Searching crystals that contain molybdenum for a target formation energy

The question is which of 12 crystals that contain molybdenum reaches a formation energy of -0.96 eV/atom, with a tolerance of 0.09 eV/atom. PBE calculations in ABINIT 10.8.3 test one candidate at a time. From earlier calculations, the mean nearest-neighbour distance of every candidate is already known.

| candidate | structure | mean nearest-neighbour distance (Å) |
|---|---|---|
| TaVMo2C4 | R3m | 2.15 |
| Li2TiMoO6 | R3 | 1.87 |
| TaMo2B6 | R-3m | 1.96 |
| Na2MoO4 | spinel | 1.97 |
| MoB2 | P6/mmm | 1.97 |
| WMo2C3 | P-6m2 | 2.20 |
| W4Mo | I4/m | 2.75 |
| HfCdMoO6 | P312 | 2.00 |
| TaVMo | P3m1 | 2.69 |
| Al3Mo2 | I4/mmm | 2.66 |
| Ta2MoN3 | P-62m | 2.07 |
| MoB2 | P6_3/mmc | 1.95 |

Earlier results for crystals that contain molybdenum link mean nearest-neighbour distance and formation energy: where the mean nearest-neighbour distance is larger, the formation energy is mostly higher. This rule guides the search.

Calculated first, Na2MoO4 gives a formation energy of -2.07 eV/atom.

That is too low, so a crystal with a larger mean nearest-neighbour distance comes next: WMo2C3, with 2.20 Å. It gives -0.19 eV/atom.

The result is too high. Next is Ta2MoN3, whose mean nearest-neighbour distance is smaller at 2.07 Å, and it gives -0.91 eV/atom.

Its result matches the target of -0.96 eV/atom within the tolerance, and the search stops after three runs.